**Search over share of Sn replaced by C for a target mean nearest-neighbour distance in Si5Sn3 (P-43m)**

Calculations with PET-OMat-S in UPET were run to find the share of Sn replaced by C that brings the mean nearest-neighbour distance of Si5Sn3 (P-43m) to 2.12 Å, within 0.02 Å. For this search, the permitted settings are 0, 33.3, 66.7 and 100 % and no others.

With the first setting, 100 %, the value is 2.00 Å. Because the opening run already used the outermost setting and came out too low, the search could move in one direction only. The next run used 33.3 %, with the result 2.20 Å. A straight line through the last two runs reaches the target at about 60 %. The nearest available setting is 66.7 %, which gives 2.11 Å. With this, the search is complete after three runs.